The pressure at which the maximum zone-centre phonon frequency without LO shift of Sr2H2BrCl (P4mm) reaches 1114.9 cm⁻¹, within 10.0 cm⁻¹, is sought here by calculations with PET-OMAD-S in UPET. The settings considered here are restricted to 0, 4, 8, 12 and 16 GPa.

At 0 GPa, a value of 944.6 cm⁻¹ is obtained. The first calculation used the setting at one end of the range and gave a value below the target. The search was accordingly restricted to the remaining side, where 8 GPa yielded 1066.4 cm⁻¹. From a straight line through the two most recent results, the target is expected at about 11.2 GPa. The run is made at 12 GPa, the nearest available setting, and gives 1120.2 cm⁻¹. The result is therefore sufficiently close to the target of 1114.9 cm⁻¹, and no further runs were needed.